For Hf2CoPt3Si4 (P-4m2), which biaxial strain in the (001) plane gives a mean nearest-neighbour distance of 2.4442 Å? A result within 0.0010 Å counts. We find out with MACE-MPA-0 in MACE. Pick from 0, +1.5, +3 and +4.5 %. Those are the only settings we can run.

The first try is at +4.5 %, and it gives 2.4672 Å. The last value was too high. Since stretching a crystal usually moves its atoms apart, the right move is toward +3 %. The result there is 2.4591 Å. Using a straight line through the last two runs, we expect the target near +0.2 %. The closest setting is 0 %, and it gives 2.4439 Å. The search ends here, after three runs, since this result meets the target within the tolerance.